The goal is the pressure at which Ta2O5 (I4/mmm) has a minimum direct gap of 1.790 eV, to within 0.010 eV. Each run uses PBE in ABINIT. The choice of setting is limited to 0, 2.5, 5 and 10 GPa.

The first setting tried is 0 GPa. It yields 1.734 eV. The result is too low, and the first run sat at the edge of the range. So only one direction is left. Running 5 GPa gives 1.837 eV.

By a linear estimate, the target lies at about 2.7 GPa. The closest available setting is 2.5 GPa, and it gives 1.784 eV. This is within the tolerance. The search ends.